Which of the 12 crystals that contain europium reaches a maximum atomic spin moment of 6.76 μB, within 0.01 μB? The candidates are calculated in turn with PBE+U, using VASP 6.6.1. Values of the volume per atom from earlier calculations are available for all candidates and are listed below.

```json
[
  {"candidate": "Eu2Ga2Fe15B3", "structure": "R-3m", "volume per atom (Å³)": 12.88},
  {"candidate": "CsEuI3", "structure": "P6_3/mmc", "volume per atom (Å³)": 53.07},
  {"candidate": "EuCo9Au4", "structure": "I4/mcm", "volume per atom (Å³)": 15.06},
  {"candidate": "EuFe10W2", "structure": "Immm", "volume per atom (Å³)": 13.55},
  {"candidate": "Eu9PdW4", "structure": "P6_3/mmc", "volume per atom (Å³)": 31.88},
  {"candidate": "Eu2Al3Cd6", "structure": "R-3c", "volume per atom (Å³)": 24.07},
  {"candidate": "EuFe4Co5Ge4", "structure": "I4/mcm", "volume per atom (Å³)": 13.74},
  {"candidate": "Ba2EuWO6", "structure": "C2/m", "volume per atom (Å³)": 16.33},
  {"candidate": "EuMgPb", "structure": "Pnma", "volume per atom (Å³)": 30.38},
  {"candidate": "Eu10Zn3AlRu6", "structure": "R3", "volume per atom (Å³)": 25.19},
  {"candidate": "EuPt2B", "structure": "P6_222", "volume per atom (Å³)": 17.46},
  {"candidate": "Ba2Eu3Si7", "structure": "P-62m", "volume per atom (Å³)": 25.92}
]
```

In earlier results for crystals that contain europium, the volume per atom and the maximum atomic spin moment mostly rise together: a larger volume per atom goes with a larger maximum atomic spin moment. This is used to select the next candidate.

The first candidate is Ba2EuWO6, and its maximum atomic spin moment comes out as 6.69 μB. This is too low, so a crystal with a larger volume per atom is chosen next: EuMgPb, with a volume per atom of 30.38 Å³. It gives 6.76 μB. This crystal is therefore the one that was sought, and the search ends here.